At what strain along [110] under uniaxial stress does the uniaxial stress of TmVO4 (I4_1/amd) reach 0.8 GPa, within 0.2 GPa? Calculations with PET-OMat-S in UPET answer this. Only -2, -1, +1 and +2 % can be used as settings.

The first calculation is done at −1 %. It gives −0.7 GPa. The value so far is too low. It is known that more stretching needs more tensile stress. The next setting is therefore +2 %. It gives 1.6 GPa.

The next setting comes from a straight line through the last two runs, which gives about +1.0 %. The nearest available choice is +1 %. The run there gives 0.8 GPa. The result meets the target within the tolerance. No further runs are needed.